**Finding a crystal with a given elastic constant C11 among crystals of space group F-43m that contain oxygen**

Here the question is which of 8 crystals of space group F-43m that contain oxygen reaches an elastic constant C11 of 145.43 GPa within 4.00 GPa, answered by calculating one candidate at a time with AM05 in SIESTA. From earlier calculations, the mean nearest-neighbour distance is already known for every candidate. These values are collected below.

```
candidate  mean nearest-neighbour distance (Å)
CsLiCrO4                                 1.927
RbIO4                                    2.117
SiCO4                                    1.412
SiGeO4                                   1.641
SnSiO4                                   1.677
TiSiO4                                   1.662
CsLiMoO4                                 2.035
CsLiWO4                                  2.042
```

The choice of candidates was guided by earlier results for crystals of space group F-43m that contain oxygen, in which those with a larger mean nearest-neighbour distance mostly show a lower elastic constant C11.

The first candidate is TiSiO4, with a calculated elastic constant C11 of 137.10 GPa.

Since the value is below the target, the next choice is SiGeO4, whose mean nearest-neighbour distance is smaller at 1.641 Å. The result is 147.75 GPa.

This crystal is therefore the one sought, and the search ends here.